For LiZnSb (P4/nmm), the question is which biaxial strain in the (100) plane gives a density of 5.026 g/cm³ within 0.006 g/cm³. Each run is a rev-vdW-DF2 calculation in CP2K. Calculations are available only at 0, +0.5, +1 and +1.5 %.

A first calculation at 0 % yields 5.037 g/cm³. The current result is too high, and stretching a crystal usually lowers its density. The search therefore moves to +1 %. This gives 4.971 g/cm³. Runs at 0 % and +1 % bracket the target. A run at +0.5 % gives 5.008 g/cm³. The search ends without a setting that satisfies the tolerance. The results for the neighbours 0 % and +0.5 % lie on either side of 5.026 g/cm³. The better of the two is 0 %, at 5.037 g/cm³. Linear interpolation between them suggests a setting of about +0.19 %.